At which biaxial strain in the (11-20) plane does the density of Y (hcp) attain 4.72 g/cm³, within a tolerance of 0.01 g/cm³? This question is addressed by PBEsol calculations in Quantum ESPRESSO. Calculations could be carried out only at -1.5, -0.75, 0, +0.75 and +1.5 %.

An initial calculation at −0.75 % yields 4.76 g/cm³.
The current value is too high. As stretching a crystal usually lowers its density, the appropriate next setting is 0 %, for which the calculation returned 4.72 g/cm³.
With this result inside the tolerance, the search is complete after two runs in total.